Determination of the biaxial strain in the (001) plane giving a set mean nearest-neighbour distance for ScTaO4 (Cmc2_1)

Target: a mean nearest-neighbour distance of 1.9588 Å within 0.0010 Å for ScTaO4 (Cmc2_1). Variable: biaxial strain in the (001) plane. Calculations: PBEsol, Quantum ESPRESSO. Given: calculations can be carried out at 0, +1, +2 and +3 % and at no intermediate or further setting.

The first run is at 0 % and gives 1.9552 Å. Result so far: too low. Known relation: stretching a crystal usually moves its atoms apart. Next setting accordingly: +1 %. Value: 1.9610 Å. Search ended without a match. Adjacent settings 0 % and +1 % bracket 1.9588 Å, yet neither is within the tolerance. The nearer result is that of +1 %, 1.9610 Å. By linear interpolation, the target would be reached at about +0.6 %.